To find a minimum direct gap of 2.977 eV, within 0.300 eV, among 13 crystals with the rutile structure, we calculate the minimum direct gap of single candidates in turn, with r2SCAN+D3(BJ) in VASP 6.6.1.

Below is the mean nearest-neighbour distance of each candidate, taken from earlier calculations.

| candidate | mean nearest-neighbour distance (Å) |
|---|---|
| SeI2 | 2.80 |
| GeO2 | 1.88 |
| MgF2 | 1.96 |
| SI2 | 2.69 |
| SnO2 | 2.06 |
| TeCl2 | 2.63 |
| Li2S | 2.33 |
| TeI2 | 2.99 |
| CO2 | 1.17 |
| Se2C | 1.69 |
| Na2S | 2.66 |
| CS2 | 1.55 |
| TeBr2 | 2.78 |

We let earlier results for crystals with the rutile structure guide the choice. In those, a larger mean nearest-neighbour distance mostly came with a smaller minimum direct gap.

First we calculate Se2C and find 2.462 eV. This is too low, so we turn to a crystal with a smaller mean nearest-neighbour distance: CS2, whose mean nearest-neighbour distance is 1.55 Å. It gives 3.164 eV. That is close enough to the target of 2.977 eV, so this crystal is our answer.